We want a volume per atom of 34.98 Å³ for Cs2SnCl6 (Fm-3m), within 0.20 Å³. The setting to change is the share of Cl replaced by Br. All runs are optB88-vdW calculations in CP2K. The choice is limited to 0, 33.3, 66.7, 83.3 and 100 %. A run at a setting in between is not possible.

We start at 33.3 %. The result is 32.55 Å³.

This lies below the target. A second run at 0 % shows the direction. It gives 30.87 Å³.

A linear estimate puts the target at about 81 %. We choose the nearest setting, 83.3 %. The run gives 35.10 Å³.

That is within the tolerance, so the search stops here.